The question here is at which pressure the maximum zone-centre phonon frequency without LO shift of TiRu (CsCl type) reaches 240 cm⁻¹, within 1 cm⁻¹. Calculations with LDA in Quantum ESPRESSO are used to answer it. Calculations are available only at the following settings: 0, 1.5, 3, 4.5 and 6 GPa.

A first calculation at 0 GPa yields 233 cm⁻¹. The opening run was placed at the edge of the range of settings. Its result fell short of the target, which leaves only the settings on one side to explore. Moving to 3 GPa gives 240 cm⁻¹. That is close enough to the target of 240 cm⁻¹, and the search stops.